## Finding the biaxial strain in the (0001) plane that gives Al (hcp) the wanted strain normal to the plane

The task is to find the biaxial strain in the (0001) plane at which the strain normal to the plane of Al (hcp) reaches -1.07 %, within 0.10 %. We answer this with PET-OMat-S calculations in UPET 0.3.1. Runs can only be done at the following settings: -1, -0.5, +0.5 and +1 %.

The first run, at -1 %, gives 1.08 %. It helps to remember that a crystal that is stretched in a plane usually gets thinner across it. Our value is too high, so +0.5 % is the next setting on the right side, and it gives -0.50 %. Drawing a straight line through the last two results, the target lies near +1.04 %. The nearest available setting, +1 %, gives -1.07 %. The result lies within the tolerance, which completes the search.